Goal: find the strain along [001] under uniaxial stress at which ZnPt3 (Cu3Au type) has a volume per atom of 14.582 Å³, give or take 0.007 Å³. Method: PBEsol in VASP. The settings we could run are 0, +1, +2 and +3 %. Nothing in between was computed.

At 0 % the result is 14.541 Å³. Stretching a crystal usually gives it more volume. Given that the value is too low, +2 % is the sensible next setting, and it gives 14.605 Å³. The last two runs, joined by a straight line, hit the target at roughly +1.3 %. +1 % is the nearest setting I can use, and it gives 14.569 Å³. Neither +1 % nor +2 % gets within the tolerance, although the target of 14.582 Å³ lies between their results and the two settings are neighbours. Closest result: 14.569 Å³, from +1 %. By linear interpolation the target corresponds to about +1.4 %.